The aim was a mean nearest-neighbour distance of 2.2878 Å for Zr2CN (R-3m), with a tolerance of 0.0009 Å, reached by varying the strain along [11-20] under uniaxial stress. All runs were done in VASP 6.6.1 at the PBEsol level. Runs were available for -2.25, -1.5, -0.75 and 0 %, and only for these.

A first run was made at 0 %. It gave 2.3056 Å. The result up to this point was too high, and stretching a crystal usually moves its atoms apart. The search accordingly moved to −1.5 %, where the value was 2.2940 Å. From the last two runs, a linear estimate placed the target near −2.30 %. Since −2.25 % was the closest available setting, it was used, giving 2.2884 Å. Since this met the target within the tolerance, the search was complete after three runs.